## Dependence of the lattice parameter a of LaNi2Sn2 (I4/mmm) on the pressure

To determine the pressure at which LaNi2Sn2 (I4/mmm) attains a lattice parameter a of 4.3909 Å, within 0.0100 Å, a series of MACE-MPA-0 calculations was carried out in MACE 0.3.16. Calculations are available only at 0, 2, 4 and 8 GPa, so the search is confined to these settings.

The value obtained at 0 GPa, the starting point, is 4.4887 Å. Because pressure usually shortens the lattice parameters, a result that is too high points to the side of the range where 4 GPa lies, and the run at that setting gave 4.4177 Å. The last step went in the right direction but not far enough, so the next calculation is made further on, at 8 GPa. It gives 4.3562 Å. No available setting meets the target of 4.3909 Å within the tolerance. It falls between the results of the adjacent settings 4 GPa and 8 GPa, of which 4 GPa comes closest with 4.4177 Å. Linear interpolation between them places the target at roughly 5.7 GPa.